The task is to identify, among 14 crystals of space group P3m1, one with a maximum zone-centre phonon frequency without LO shift of 632.85 cm⁻¹ within 20.00 cm⁻¹. Calculations with PET-OMat-S in UPET 0.3.1 are carried out for one candidate at a time. The table below records the volume per atom of the candidates, taken from earlier calculations.

```
candidate    volume per atom (Å³)
MgZnO2                     12.308
HfNbMo2C2                  13.793
FeRhBiAs                   18.711
Na2CuBr2Cl                 23.262
Ti3Ta2Cu5                  15.075
Zr3Hf2NbN6                 11.770
Al4GaP7N12                 11.311
Ti2Sn2Pb3C3                21.245
Ge3TeSeS                   24.449
CoRhBiAs                   17.759
TiTaCo9W                   11.674
MnCdPI                     24.068
WMoSi                      15.212
Cd2SeS                     27.997
```

For crystals of space group P3m1, a larger volume per atom has mostly been accompanied by a lower maximum zone-centre phonon frequency without LO shift in earlier results. This relation is used to direct the search. The search started from WMoSi, for which the calculated maximum zone-centre phonon frequency without LO shift is 369.96 cm⁻¹. The result lies below the target. Accordingly, Al4GaP7N12 was selected, whose volume per atom of 11.311 Å³ is smaller. Its calculation yielded 1008.06 cm⁻¹. A linear estimate from the last two results suggests a volume per atom of roughly 13.605 Å³. The closest remaining candidate is HfNbMo2C2, with 13.793 Å³, whose calculation yielded 624.01 cm⁻¹. This crystal meets the requirement, and the search is accordingly closed.